## Crystals of two elements: selection by electron mean free path at 300 K

A search was made among 11 crystals of two elements for an electron mean free path at 300 K of 11.7 nm, within 0.5 nm, with each candidate calculated in turn using PBEsol in the unnamed plane-wave code. The following table records the Fermi velocity of the candidates, taken from calculations made earlier.

```
candidate   structure  mean Fermi velocity (×10⁵ m/s)
AlRu          WC type                             6.0
AlAg            P-3m1                             8.6
HfAl2          I4/mmm                             5.7
Nb2C        CdI2 type                             3.0
TaMo3           Fm-3m                             6.9
ScAg        CsCl type                             4.5
Ag3Sn      Cu3Au type                            11.7
NbW2            P-3m1                             8.1
PtRu2       CdI2 type                             5.2
InAg          WC type                            11.6
SnSb             I4mm                            12.5
```

For crystals of two elements, previous results indicated that the Fermi velocity and the electron mean free path at 300 K mostly rose together, those with a higher Fermi velocity having a longer electron mean free path at 300 K. This informed the selection. The first calculation, for TaMo3, yielded 14.5 nm. Being too high, the result led to the choice of PtRu2, a crystal with a lower Fermi velocity of 5.2 ×10⁵ m/s, which yielded 5.8 nm. A straight line through the last two results put the target at a Fermi velocity of about 6.4 ×10⁵ m/s. Of the candidates left, AlRu came nearest, at 6.0 ×10⁵ m/s, and it gave 11.6 nm. The crystal was therefore the one sought, and the search concluded.